One candidate at a time, rVV10 calculations in the unnamed plane-wave code are used to find which of 14 crystals of space group R3m reaches a density of 3.4 g/cm³, to within 0.1 g/cm³.

For every candidate the mean atomic mass is known beforehand. It is given below.

\begin{tabular}{lr}
\hline
candidate & mean atomic mass (u) \\
\hline
Zr3Si4Ge4C3 & 50.90 \\
SnBiSbSe4 & 109.33 \\
ReSeS & 99.08 \\
Sc2GeTe2S2 & 68.84 \\
Si4GeC3 & 27.63 \\
Zn2In2S5 & 57.86 \\
CdGeSe3 & 84.39 \\
In2TeSe & 109.05 \\
ZnPbTeSe & 119.79 \\
MoSeS & 68.99 \\
MgTiSnTe4 & 100.18 \\
BP & 20.89 \\
TiO2 & 26.62 \\
Ga2TeSe & 86.50 \\
\hline
\end{tabular}

For crystals of space group R3m, a higher mean atomic mass has mostly been found together with a higher density in earlier results. The next candidate was selected on this basis. Zn2In2S5 is calculated first: 4.2 g/cm³. Above target, hence a candidate with a lower mean atomic mass: Si4GeC3 (mean atomic mass 27.63 u) gives 3.3 g/cm³. This matches the target within the tolerance, and the search ends with this crystal.